This search asks at which biaxial strain in the (100) plane the density of TaBiSe4 (Cm) reaches 7.68 g/cm³, within 0.01 g/cm³. PBE+D3(BJ) calculations in VASP 6.6.1 answer it. Runs exist only at the following settings: -1, 0, +1 and +2 %.

A first run at 0 % returns 7.78 g/cm³.

The value so far is too high. Since stretching a crystal usually lowers its density, the search moves to +1 %, which gives 7.69 g/cm³. With this result inside the tolerance, the search is complete.